This search asks which of 12 films with (010) faces has an ionisation energy of 5.879 eV to within 0.100 eV. Candidates are calculated one by one with r2SCAN, using the unnamed code. The band gap of each candidate is known from previous calculations and is given in the table.

| candidate | crystal structure | film | band gap (eV) |
|---|---|---|---|
| ScTaO4(010) | P2/c | 5.7 Å | 4.6 |
| CsCN(010) | Amm2 | 17.2 Å | 4.8 |
| Cd2HgSeS2(010) | Cm | 6.2 Å | 1.7 |
| AlGaInP3(010) | Imm2 | 9.9 Å | 1.3 |
| AlGaIn2P4(010) | Cm | 8.0 Å | 1.7 |
| NaHO(010) | P2_1/m | 8.4 Å | 3.3 |
| Ta2O5(010) | Pmmn | 19.7 Å | 1.5 |
| ZnCd3O4(010) | C2/m | 6.6 Å | 0.2 |
| NbGaO4(010) | Cmmm | 13.4 Å | 2.3 |
| CuWO4(010) | P2/c | 5.5 Å | 0.6 |
| NbAlO4(010) | Pbcn | 5.6 Å | 4.3 |
| Cd2Hg3Te3Se2(010) | Cm | 9.2 Å | 1.2 |

For films with (010) faces, earlier results suggest that the band gap and the ionisation energy tend to rise together. That helps in choosing which candidate to try.

For ScTaO4(010), the first candidate, the ionisation energy is 7.545 eV. The result is above the target. Next is NbGaO4(010), with a smaller band gap of 2.3 eV, which gives 7.513 eV. This is too high, so we go to a crystal with a smaller band gap: ZnCd3O4(010), whose band gap is 0.2 eV. It gives 5.048 eV. A linear estimate from the last two results places the target near a band gap of 0.9 eV. The closest remaining candidate is Cd2Hg3Te3Se2(010), with 1.2 eV. It gives 5.441 eV. The result is below the target. Next is Cd2HgSeS2(010), with a larger band gap of 1.7 eV, which gives 5.902 eV. This is the crystal we were after, which ends the search after five runs.